Formation energy of HfNi4As2 (P4_2/mnm) as a function of share of As replaced by P

This part of the data set records a search for the share of As replaced by P that brings the formation energy of HfNi4As2 (P4_2/mnm) to -0.5058 eV/atom, to within 0.0100 eV/atom, using calculations with r2SCAN in GPAW 26.7.0. Because runs are possible only at 0, 25, 50, 75 and 100 %, any setting outside this list lies beyond what the data set can address.

Starting at 50 %, the value obtained is -0.6419 eV/atom.

This is too low, and a single run does not show which way to move, so a second run is made at 0 %, which gives -0.5003 eV/atom. This meets the target of -0.5058 eV/atom within the tolerance, and the search stopped after two runs in total.